For ZrVSe4 (single layer), the biaxial strain in its plane is adjusted until the calculated maximum atomic spin moment lies within 0.007 μB of 1.032 μB. All runs use LDA in FLEUR. All calculations use structures previously relaxed with PBE. Only the settings 0, +1.2, +2.4 and +3.6 % can be computed.

At 0 % the calculation yields 0.964 μB. An extreme setting was used first and gave a value below the target. The search is thus confined to the settings on the opposite side, of which +2.4 % is taken next. It yields 1.072 μB. From the last two runs a linear estimate gives about +1.5 %, so the next run is at +1.2 %, the nearest setting to it. It returns 1.036 μB. With this result the target of 1.032 μB is reached within the tolerance, and the search stops.